## Adjusting pressure to set the minimum direct gap of CsPbI3 (cubic perovskite)

The aim is to find the pressure at which the minimum direct gap of CsPbI3 (cubic perovskite) equals 1.197 eV to within 0.070 eV. Calculations were performed with GLLB-SC in GPAW. Atomic positions and cell parameters were taken from earlier relaxations with LDA. Calculations are available only at 0, 2, 4 and 6 GPa.

Starting at 0 GPa, the calculation gives 1.769 eV. A value that is too high at the very end of the range leaves only the settings on one side to be tried, and the search accordingly moved to 4 GPa, where the result was 0.763 eV. A straight line through the last two runs reaches the target at about 2.3 GPa. The nearest available setting is 2 GPa, which gives 1.208 eV. The result agrees with the target of 1.197 eV within the tolerance, so no further runs were made.